The aim was to find the pressure at which W4TeSe4S3 (P3m1) attained a lattice parameter c of 25.68 Å within 0.04 Å. Calculations were performed with rev-vdW-DF2 in Quantum ESPRESSO. Only the settings 0, 0.5, 1, 1.5 and 2 GPa were available for the calculations.

The search began at 0 GPa, which gave 26.01 Å. The value obtained so far was too high. Since pressure usually shortens the lattice parameters, the search moved to 0.5 GPa, which gave 25.79 Å. Continuing in the same direction beyond the last setting, a run at 1 GPa gave 25.60 Å. No setting satisfied the tolerance. The target of 25.68 Å fell between the results for 0.5 GPa and 1 GPa, which are neighbours among the available settings. 1 GPa gave the nearest value, 25.60 Å. A straight-line interpolation between the two results reached the target at about 0.79 GPa.